Which strain along [100] under uniaxial stress brings Sr2RuO4 (I4/mmm) to the wanted uniaxial stress

Here is how I looked for the strain along [100] under uniaxial stress that brings the uniaxial stress of Sr2RuO4 (I4/mmm) to 2.100 GPa, within 0.300 GPa. All runs used PET-OMat-S in UPET 0.3.1. The setup allows runs at -2, -1, +1 and +2 %, but not at any other setting.

The run at −2 % came first, with −3.477 GPa.

With the current value too low, and given that more stretching needs more tensile stress, the sensible next step was −1 %. It produced −1.682 GPa.

From a linear estimate through the last two runs, the target should be at about +1.1 %. At +1 %, the nearest available setting, the result was 1.531 GPa.

Right direction, not far enough. Going on to +2 % gave 3.105 GPa.

Neither of the adjacent settings +1 % and +2 % gets within the tolerance, although 2.100 GPa lies between what they give. The best of them is +1 %, with 1.531 GPa. By linear interpolation the target would be reached at about +1.4 %, which is not one of the available settings.